**Selecting from crystals that contain gallium on the basis of band gap**

Using PySCF at the LDA level, we calculate the band gap of 11 crystals that contain gallium one at a time until a value of 0.235 eV, within 0.050 eV, is found. Structural relaxation was carried out beforehand at the rev-vdW-DF2 level. The candidates and their known values of the mean atomic mass are given in the following table.

| candidate | structure | mean atomic mass (u) |
|---|---|---|
| GaGe2SbS5 | P3m1 | 55.23 |
| Ga2PCl | P-6m2 | 51.47 |
| GaB3PN3 | Pmm2 | 21.89 |
| GaN | P6_3/mmc | 41.87 |
| GaB5P3N3 | P-6m2 | 21.56 |
| Ga2PCl | P3m1 | 51.47 |
| GaInGe2Te5 | P3m1 | 107.53 |
| Ga2B2PN3 | P-6m2 | 29.26 |
| GaN | P-6m2 | 41.87 |
| Ga2PN | P-6m2 | 46.11 |
| GaGe2BiTe5 | P3m1 | 118.00 |

Earlier results for crystals that contain gallium indicate that those with a higher mean atomic mass mostly have a smaller band gap, and this trend guides the choice of candidates.

The initial calculation, for GaGe2BiTe5, returns a band gap of 0.000 eV. With the value too low, a lower mean atomic mass is sought, and GaInGe2Te5 (107.53 u) is selected. It returns 0.000 eV. Since the result lies below the target, the next candidate should have a lower mean atomic mass. The choice is GaGe2SbS5 (55.23 u), giving 0.211 eV. This crystal thus satisfies the target, and the search ends after three runs in total.